**Crystals that contain aluminium screened for a target maximum instantaneous d-shell moment**

The goal is a maximum instantaneous d-shell moment of 3.5 μB, within 0.1 μB, and the candidates are 13 crystals that contain aluminium. Calculations with PBEsol+DMFT in w2dynamics are done for one candidate at a time. The crystal structures had been relaxed with PBEsol before these calculations were run. DMFT describes the paramagnet at 600 K.

The table below lists the maximum lasting d-shell moment of every candidate, taken from earlier calculations.

| candidate | structure | max. lasting moment of a d shell (μB) |
|---|---|---|
| LaTiAl2O6 | P-3m1 | 0.986 |
| V2Zn5Al | C222 | 2.550 |
| AlCoCuRu | P4mm | 0.506 |
| TaAlCoRu | P4mm | 0.261 |
| AlFe7 | I4/mmm | 2.210 |
| Al2PtMo | P4/mmm | 0.400 |
| AlGaFe3 | R-3m | 1.213 |
| Al2Ru5 | R-3m | 0.915 |
| Zr3Al3PdRh2 | P-62m | 0.023 |
| Mn2AlCo4Ge | P4/nmm | 3.333 |
| V2ZnAl5 | Cmmm | 0.389 |
| AlFeO3 | R3c | 4.721 |
| Al2Ni | Immm | 0.011 |

Since earlier results for crystals that contain aluminium mostly pair a larger maximum lasting d-shell moment with a larger maximum instantaneous d-shell moment, the maximum lasting d-shell moment of each candidate serves as a guide to its maximum instantaneous d-shell moment. Starting with AlFe7, the calculated maximum instantaneous d-shell moment is 2.5 μB. That is too low. A candidate with a larger maximum lasting d-shell moment is needed, so Mn2AlCo4Ge (3.333 μB) comes next and gives 3.5 μB. This is the crystal the search was looking for.